Which of these 9 crystals that contain bismuth comes to a maximum zone-centre phonon frequency without LO shift of 660 cm⁻¹ within 20 cm⁻¹? Candidates are taken one at a time, with MACE-MPA-0+D3(BJ) calculations in MACE 0.3.16. The bulk modulus of each candidate is known from earlier calculations:

| candidate | bulk modulus (GPa) |
|---|---|
| Ba6Na2TaBiO12 (R-3) | 82 |
| Bi3SbTe4Se2 (Pm) | 36 |
| Ga2BiN3 (P3m1) | 133 |
| YBiS2O (P4/nmm) | 76 |
| Bi4P2Se3 (P-3m1) | 45 |
| Y2Bi2Te3Se3 (Cm) | 36 |
| BiSb3Se6 (Cm) | 36 |
| AgBiPI (R3m) | 42 |
| BiSbTe2Se (Pm) | 34 |

Among crystals that contain bismuth, a higher bulk modulus has mostly gone with a higher maximum zone-centre phonon frequency without LO shift in earlier results. The search uses this as a guide. First up is BiSb3Se6, which gives 204 cm⁻¹. As the result is below the target, the next candidate should have a higher bulk modulus. Ga2BiN3, at 133 GPa, comes out at 665 cm⁻¹. Ga2BiN3 meets the target with 665 cm⁻¹, after two runs in all.